# Which of the crystals of space group Cmmm has the wanted net spin moment per atom

Among 11 crystals of space group Cmmm, we look for a net spin moment per atom of 1.24 μB, within 0.04 μB. Calculations with r2SCAN in VASP 6.6.1 handle one candidate at a time. The geometries used here were relaxed in advance with PBEsol. The density of states near the Fermi level of every candidate is known from previous calculations. Here they are.

```
candidate	DOS within 0.2 eV of the Fermi level (states/eV per atom)
Co2NiPd	0.7
CoRu7	1.0
Ni5Pd2Pt	1.2
AlFe2B2	0.2
LaGdRu4Si4	0.5
VCrO4	0.3
Fe5Co3Ni2	0.9
Mn2AlB2	0.3
VSnS4	0.3
Ag3Ru	0.5
MnCo2Ni5	0.8
```

Past calculations on crystals of space group Cmmm point to a trend. A higher density of states near the Fermi level mostly comes with a larger net spin moment per atom. This guides the choice of candidates.

First up is MnCo2Ni5, with a result of 1.30 μB.

The result is too high. The next pick is Co2NiPd, with a lower density of states near the Fermi level of 0.7 states/eV per atom. It returns 1.23 μB.

It lies within the tolerance, so this is the crystal that was sought. The search took two runs.